The question was which of 15 crystals that contain tin came to a Young's modulus of 93.2 GPa, within 3.0 GPa. Candidates were calculated one after the other with PET-OMAD-S in UPET. For each candidate the mean nearest-neighbour distance had been calculated before. The table gives these values.

\begin{tabular}{lrr}
\hline
candidate & structure & mean nearest-neighbour distance (Å) \\
\hline
Cu2AgSn & Pm & 2.663 \\
InCuAu2Sn & P3m1 & 2.699 \\
Be2GeSnP4 & I-4 & 2.225 \\
SrMg2InSn & I4mm & 2.994 \\
Si5Ge4Sn & R3m & 2.407 \\
LuAlSn & Imma & 2.889 \\
Cu5AgSn2 & Pm & 2.631 \\
Si3Ge5SnPb & Cm & 2.454 \\
Ge7Sn & Pmn2\_1 & 2.481 \\
WMo2Sn6 & C222 & 2.875 \\
Si3Ge2Sn2Pb & Fmm2 & 2.483 \\
Ge3SnSb4 & P-3m1 & 2.892 \\
Si8GeSn3 & C2 & 2.437 \\
SiSn & NiAs type & 2.814 \\
Si4Ge7Sn5 & P3m1 & 2.495 \\
\hline
\end{tabular}

Earlier results for crystals that contain tin showed that those with a larger mean nearest-neighbour distance mostly had a lower Young's modulus. This guided the choice of candidates.

Run 1 was on Be2GeSnP4. The Young's modulus came to 124.0 GPa. To bring the value down toward the target, a larger mean nearest-neighbour distance was tried: Si8GeSn3, at 2.437 Å, which gave 91.3 GPa. Its result lay within the tolerance, so this was the crystal looked for. The search ended after two runs.